# Matching a target density of states near the Fermi level across crystals of space group P6/mmm

Among 9 crystals of space group P6/mmm, we look for a density of states near the Fermi level of 0.696 states/eV per atom, within 0.010 states/eV per atom. One candidate at a time, revPBE calculations in FLEUR give the density of states near the Fermi level. All structures come from a prior relaxation with PBEsol.

Below, each candidate comes with its known mean atomic mass.

```json
[
  {"candidate": "YB2", "mean atomic mass (u)": 37},
  {"candidate": "LaZn5", "mean atomic mass (u)": 78},
  {"candidate": "NbB2", "mean atomic mass (u)": 38},
  {"candidate": "LaHg2", "mean atomic mass (u)": 180},
  {"candidate": "CaSi2", "mean atomic mass (u)": 32},
  {"candidate": "BaSi2", "mean atomic mass (u)": 64},
  {"candidate": "ScB2", "mean atomic mass (u)": 22},
  {"candidate": "ZrB2", "mean atomic mass (u)": 38},
  {"candidate": "SrSi2", "mean atomic mass (u)": 48}
]
```

Earlier results for crystals of space group P6/mmm suggest a rule of thumb. If the mean atomic mass is higher, the density of states near the Fermi level is mostly higher as well, and this steers the search.

We start with LaZn5, which gives 0.384 states/eV per atom. We need a higher result, so we take LaHg2, with a higher mean atomic mass of 180 u. The calculation gives 0.696 states/eV per atom. So this crystal is the one we look for, found after two runs.